Which of 13 crystals that contain tellurium has an effective hole mass of 0.204 mₑ, within 0.010 mₑ? We calculate the effective hole mass for one candidate at a time, with PBE in VASP. Earlier calculations give the band gap of each candidate. The table below lists them.

| candidate | band gap (eV) |
|---|---|
| Mg3Zn5Te8 (Cm) | 1.37 |
| Ge4Te3Se (R3m) | 0.38 |
| Pb8Te3Se3S2 (Pm) | 0.75 |
| Ge5Te3SeS (Cm) | 0.60 |
| SnPb2Te2Se (Imm2) | 0.67 |
| Zn6HgTe7 (R3m) | 0.36 |
| InTlTe2 (I4/mcm) | 0.58 |
| Zn8Te3Se4S (P3m1) | 0.32 |
| Zn3PbTe4 (P3m1) | 0.79 |
| Zn3CdTe3S (Pm) | 0.71 |
| Zn2Cd2TeSe3 (Fmm2) | 0.60 |
| Te7Se2 (P1) | 0.31 |
| Zn6Be4Te6Se3S (Pm) | 0.76 |

Among crystals that contain tellurium, a larger band gap mostly goes with a larger effective hole mass. Earlier results show this. It guides our choice.

1. Our first choice is Zn6Be4Te6Se3S. The calculated effective hole mass is 0.278 mₑ.
2. This is too high. So we pick a crystal with a smaller band gap: InTlTe2, with 0.58 eV. It gives 0.439 mₑ.
3. Against the rule of thumb, InTlTe2 takes us away from the target. The band gap is not the only factor. The search continues. With the result above the target, I move to Te7Se2, whose band gap of 0.31 eV is smaller. The calculation gives 0.205 mₑ.

So this is the crystal we were looking for.